**Screening crystals that contain silicon for a chosen band gap**

Which of 14 crystals that contain silicon has a band gap of 6.662 eV, within 0.300 eV? We calculate the band gap one candidate at a time with PBE0 in the unnamed plane-wave code. All crystal structures had been relaxed with PBEsol before these calculations.

We already have the mean atomic mass for each crystal, listed below.

```json
[
  {"candidate": "Hf3Si4GeO16 (P1)", "mean atomic mass (u)": 41},
  {"candidate": "Ca2SiO4 (P2_1/c)", "mean atomic mass (u)": 25},
  {"candidate": "ZnSiO3 (Ibam)", "mean atomic mass (u)": 28},
  {"candidate": "TiSiC2 (R3m)", "mean atomic mass (u)": 25},
  {"candidate": "SiO2 (P2_13)", "mean atomic mass (u)": 20},
  {"candidate": "Hf2TiSiO8 (P2)", "mean atomic mass (u)": 47},
  {"candidate": "ZrSi2O6 (C222)", "mean atomic mass (u)": 27},
  {"candidate": "Si4PbC5 (I-4m2)", "mean atomic mass (u)": 38},
  {"candidate": "W2MoSiGe5 (C2)", "mean atomic mass (u)": 95},
  {"candidate": "Si2Sn (I4_1/amd)", "mean atomic mass (u)": 58},
  {"candidate": "ZrHf2SiO8 (I-4)", "mean atomic mass (u)": 50},
  {"candidate": "SnSiO4 (C2)", "mean atomic mass (u)": 35},
  {"candidate": "HfSiO4 (P2/c)", "mean atomic mass (u)": 45},
  {"candidate": "SiO2 (P4_12_12)", "mean atomic mass (u)": 20}
]
```

We use a trend from earlier results for crystals that contain silicon: where the mean atomic mass is higher, the band gap is mostly smaller.

For W2MoSiGe5, the first candidate, the band gap is 0.000 eV. That falls short. A lower mean atomic mass should help, so we take HfSiO4 with 45 u. It yields 6.493 eV. This is the crystal we wanted. We stop here.